Searching among crystals of four elements for a target formation energy

Among 11 crystals of four elements, one is sought with a formation energy of −0.5437 eV/atom, within 0.1000 eV/atom. Since each formation energy must be calculated with SevenNet-l3i5 in SevenNet, the candidates are taken one by one. The following table gives the volume per atom of the candidates, as obtained in earlier calculations.

```
candidate          volume per atom (Å³)
ZrHfPb2O6 (Pmm2)                   14.9
KAg2SbTe4 (I-42m)                  36.8
SrLi4CS (P-6m2)                    17.9
CoRuSi2Sb2 (R3m)                   17.3
SnPbSeS (P4/mmm)                   27.4
ZnCd5Te3Se3 (Cm)                   32.0
Sc3AlCu2O8 (R-3m)                  11.5
Al2Tl2CoAu (R-3m)                  20.9
Mg4SnTe2S3 (I4mm)                  23.0
La2ScAlO6 (R3)                     13.6
K2Pb2CS (P3m1)                     28.2
```

Earlier results for crystals of four elements show that those with a larger volume per atom mostly have a higher formation energy. This guides the choice of the next candidate.

1. The calculation for Mg4SnTe2S3, the first candidate, yields −0.9201 eV/atom.
2. This is too low, so a crystal with a larger volume per atom is chosen next: SnPbSeS, with a volume per atom of 27.4 Å³. It gives −0.4808 eV/atom.

The result falls within the tolerance, and the search among the crystals stops here after two runs.